## Films with (010) faces screened for a given band gap

Which of 11 films with (010) faces has a band gap of 3.15 eV, within 0.10 eV? Candidates were calculated one at a time with r2SCAN in the unnamed plane-wave code.

For each candidate the mean nearest-neighbour distance was known from earlier calculations, as listed in the following table.

| candidate | crystal structure | film | mean nearest-neighbour distance (Å) |
|---|---|---|---|
| SrCa4O5(010) | C2/m | 6.8 Å | 2.246 |
| YSc3In3Bi2N9(010) | – | 7 Å, Bi at the surface | 2.271 |
| Cu2GeS3(010) | Imm2 | 5.5 Å | 2.200 |
| ZrTaC2(010) | C2/m | 6.4 Å | 2.130 |
| AlGa3As2P2(010) | Cm | 5.9 Å | 2.367 |
| HfTiSi4(010) | Amm2 | 3.6 Å | 2.417 |
| LaSi(010) | Pnma | 7.9 Å | 2.757 |
| Ta2O5(010) | Pmmn | 13.1 Å | 1.907 |
| NbGaO4(010) | P2/c | 11.1 Å | 1.887 |
| Y2Sc3In5N10(010) | – | 8 Å, Y at the surface | 2.215 |
| CoNiGe2(010) | Pmn2_1 | 10.7 Å | 2.331 |

Among films with (010) faces, earlier results had shown that the band gap was mostly smaller where the mean nearest-neighbour distance was larger. The candidates were picked with this in mind.

The first candidate was LaSi(010), with a band gap of 0.00 eV. This was too low, so a crystal with a smaller mean nearest-neighbour distance came next: ZrTaC2(010), whose mean nearest-neighbour distance was 2.130 Å. It gave 0.00 eV. The result was too low. Next came NbGaO4(010), with a smaller mean nearest-neighbour distance of 1.887 Å, which gave 3.17 eV. This crystal met the target within the tolerance, so the search ended here.